Which of the 14 point defects in crystals that contain scandium has a defect formation energy of 2.0 eV, to within 0.4 eV? Calculations with PET-OMat-S in UPET 0.3.1 answer this, taking one candidate at a time. For each candidate, the outward shift of the neighbours is available from earlier calculations. The values are these:

| candidate | crystal structure | defect | mean outward shift of neighbours (Å) |
|---|---|---|---|
| Sc5Si3 | P6_3/mcm | Si vacancy, cell of 31 atoms | 0.01 |
| YSc2N3 | P-3m1 | Y-on-Sc antisite (site 2 of 3), cell of 36 atoms | 0.06 |
| Sc2InN3 | C2/m | N vacancy (site 2 of 4), cell of 23 atoms | -0.01 |
| ScIr2 | cubic Laves | Ir-on-Sc antisite, cell of 24 atoms | -0.06 |
| YSc3O6 | R3 | Sc vacancy (site 1 of 3), cell of 39 atoms | 0.29 |
| ScZn | CsCl type | Zn vacancy, cell of 31 atoms | -0.05 |
| ScInN2 | Pmc2_1 | Sc vacancy, cell of 31 atoms | 0.22 |
| ScAl2InN4 | P3m1 | In-on-Sc antisite, cell of 32 atoms | 0.06 |
| ScAlIn2O6 | R3 | In-on-Al antisite, cell of 40 atoms | 0.18 |
| ScAlInN3 | P3m1 | Sc vacancy, cell of 23 atoms | 0.11 |
| ScSb3Te4Se2 | – | Te-on-Se antisite (3-fold site), sheet, cell of 20 atoms | 0.11 |
| Sc4InN5 | R-3m | N vacancy (site 2 of 3), cell of 29 atoms | 0.09 |
| ScTiN2 | Pmmn | N vacancy (next to 4 Sc and 2 Ti), cell of 31 atoms | 0.07 |
| ScTaPb2O6 | Amm2 | Ta-on-Pb antisite, cell of 30 atoms | -0.20 |

Among point defects in crystals that contain scandium, a larger outward shift of the neighbours has in earlier results mostly gone with a higher defect formation energy. The choice of candidates follows this rule.

The first run, on the In-on-Al antisite in ScAlIn2O6, yields 3.9 eV.

Too high. Next: the Sc vacancy in ScAlInN3, with a smaller outward shift of the neighbours (0.11 Å). Result: 8.3 eV.

Contrary to the guide, the Sc vacancy in ScAlInN3 moves the result away from the target. The outward shift of the neighbours is therefore not the only factor, and the search goes on. Since the value lies above the target, the Ir-on-Sc antisite in ScIr2 is chosen for its smaller outward shift of the neighbours of -0.06 Å. It yields 1.3 eV.

A straight line through the last two results puts the target at an outward shift of the neighbours of about -0.04 Å. Of the crystals left, the Zn vacancy in ScZn comes nearest, with -0.05 Å, and gives 0.9 eV.

Deviation: the result for the Zn vacancy in ScZn lies further from the target, although its outward shift of the neighbours suggested otherwise. The outward shift of the neighbours is not decisive by itself. The search is continued. Since the value lies below the target, the N vacancy in Sc2InN3 is chosen for its larger outward shift of the neighbours of -0.01 Å. It yields 2.2 eV.

This crystal is the one sought, and the search ends after five runs.